This search concerns Fe3Co10Pt (P3m1): which biaxial strain in the (0001) plane brings its strain normal to the plane to -0.686 %, within 0.100 %? Each run is a calculation with PBEsol in the unnamed code. Only the settings -2, -1, +1 and +2 % are available for runs.

The first run, at -2 %, gives 1.141 %.

As a crystal that is stretched in a plane usually gets thinner across it, and the present result is too high, the setting -1 % lies on the appropriate side. Its run gives 0.589 %.

A linear estimate through the two latest runs gives about +1.3 %. The run at the nearest setting, +1 %, yields -0.631 %.

The result lies within the tolerance of the target value, so the search is complete after three runs.